Finding the biaxial strain in the (001) plane at which Mg2ZnO3 (I4/mmm) reaches a target mean nearest-neighbour distance

To find the biaxial strain in the (001) plane at which the mean nearest-neighbour distance of Mg2ZnO3 (I4/mmm) is 2.1295 Å, within 0.0010 Å, I ran a series of calculations with SevenNet-0 in SevenNet. I should add that I can only run the calculations at -0.75, 0, +0.75 and +1.5 % and at nothing in between.

My starting point was 0 %, and the result there was 2.1264 Å.

It was too low, and without a second point I had no idea which way to go, so I ran +1.5 % as well, giving 2.1018 Å.

That step went the wrong way, so I tried −0.75 %, on the other side, which gave 2.1297 Å.

Since this lies within the tolerance, the search was complete after three runs.